An electron affinity of 3.923 eV, to within 0.050 eV, is sought among 11 sheets that contain tellurium. One candidate at a time is calculated with r2SCAN+D3(BJ) in the unnamed plane-wave code.

For each candidate, the band gap from earlier calculations is given in the table below.

| candidate | form | band gap (eV) |
|---|---|---|
| InGeTe3 | single layer | 1.28 |
| InTe | 3 layers | 1.11 |
| YSiTe3 | 3 layers | 1.19 |
| Bi4Sb2Te9 | 2 layers | 0.77 |
| BiSb5Te9 | 2 layers | 0.67 |
| In2Bi2Sb2Te9 | single layer | 0.51 |
| ZrHf2Te2S4 | single layer | 0.83 |
| TiGeTe6 | 2 layers | 0.51 |
| Sn3TeSe8 | single layer | 0.58 |
| Al2GaTe3 | 2 layers | 1.89 |
| SiTe2 | 2 layers | 1.41 |

For sheets that contain tellurium, a smaller electron affinity has mostly been found together with a larger band gap in earlier results, and candidates are chosen on this basis.

The first candidate is InTe, and its electron affinity comes out as 4.043 eV.

The value exceeds the target. Next, YSiTe3 is chosen for its larger band gap (1.19 eV), and 4.721 eV is obtained.

For YSiTe3, the rule of thumb fails, as the result departs from the target. Other factors besides the band gap must play a part, and the search proceeds. Since the result is too high, a larger band gap is required. The candidate Al2GaTe3 (1.89 eV) gives 3.260 eV.

By a straight line through the last two points, the target lies near a band gap of 1.57 eV. SiTe2, with 1.41 eV, comes closest and gives 3.896 eV.

This is the crystal that was sought, and the search ends after four runs.